At which pressure does the lattice parameter c of W2Se3S (P-3m1) reach 25.01 Å, within 0.02 Å? Calculations with PET-OMat-S+D3(BJ) in UPET 0.3.1 answer this. The choice is limited to 0, 0.5, 1 and 1.5 GPa, since these are the only settings at which runs can be made.

The result of the first run, at 0 GPa, is 25.46 Å. It is known that pressure usually shortens the lattice parameters. As the value obtained so far is too high, the search moves to 0.5 GPa, and the result there is 25.29 Å. A straight line through the last two runs reaches the target at about 1.32 GPa. The nearest available setting is 1.5 GPa, which gives 25.00 Å. This is within the tolerance of the target, so the search ends after three runs.